The question for ZnCl2 (Pna2_1) is at which share of Zn replaced by Mg its lattice parameter b reaches 8.3662 Å, within 0.0300 Å. We answer it with PBEsol calculations in VASP 6.6.1. The choice is restricted to the settings we can actually run, which are 0, 25, 50, 75 and 100 %.

The first run, at 25 %, gives 7.9402 Å.

Too low so far. One run is not enough to know which way to go, so a second one at 75 % follows, giving 8.2304 Å.

A linear estimate from the last two points puts the target near 98 %, so we run the closest setting, 100 %, and get 8.3740 Å.

Good enough: it is inside the tolerance band around 8.3662 Å, so no further runs are needed.